Goal: a maximum zone-centre phonon frequency without LO shift of 682.18 cm⁻¹ ± 20.00 cm⁻¹ among 12 crystals of three elements. Candidates are calculated one by one (SevenNet-l3i5, SevenNet). Each candidate's mean atomic mass is known beforehand and given below.

| candidate | structure | mean atomic mass (u) |
|---|---|---|
| CoNiB2 | Amm2 | 35 |
| LiScO2 | R-3m | 21 |
| BaCaAs | I4/mmm | 84 |
| K3SbO3 | I-43m | 41 |
| NiRuSi | half-Heusler | 63 |
| MgCuO2 | P-6m2 | 30 |
| AlTlH4 | P4/mmm | 39 |
| MgRhP2 | R3m | 47 |
| LaYO3 | P3m1 | 55 |
| CrMoN2 | P-3m1 | 44 |
| Co2PtSi6 | Immm | 53 |
| Hg5Te4Se | I-4m2 | 159 |

The choice is guided by earlier results for crystals of three elements: a higher mean atomic mass mostly means a lower maximum zone-centre phonon frequency without LO shift.

K3SbO3 comes first and yields 615.12 cm⁻¹.

Too low. Next is CoNiB2, whose mean atomic mass is lower (35 u). Result: 690.59 cm⁻¹.

This crystal is therefore the answer, found after two runs.